Of 14 crystals that contain zinc, the one whose band gap equals 1.0 eV to within 0.1 eV is to be identified. Calculations are done singly, with r2SCAN+D3(BJ) using VASP 6.6.1. The structures used here are those obtained from a relaxation with PBEsol. The mean atomic mass is already known for every candidate and is listed below.

```
candidate	structure	mean atomic mass (u)
MgZnCdO3	Cm	41.68
Mg2ZnCdO4	Amm2	36.30
ZnS	P6_3mc	48.72
ZnHgSe2	P6_3mc	105.98
MgZnO2	R-3m	30.42
ZnHgS2	P-4m2	82.52
Mg5ZnBiAsP2	Amm2	53.28
MgZnO2	Pmn2_1	30.42
Zn2TeS	P3m1	72.60
Zn5TeSe2S2	Imm2	67.66
Zn2CdSn	F-43m	90.47
ZnCuO2	P3m1	40.23
ZnN2O6	Pa-3	21.04
ZnSn5O6	P-3m1	62.91
```

The choice is guided by a trend seen in earlier results for crystals that contain zinc: where the mean atomic mass is higher, the band gap is mostly smaller.

1. First, MgZnO2 (R-3m) was calculated, giving 3.3 eV.
2. The value lies above the target. The next calculation was for ZnHgS2, which has a higher mean atomic mass (82.52 u), and the result was 1.0 eV.

This identifies the crystal in question, and no further candidates were examined.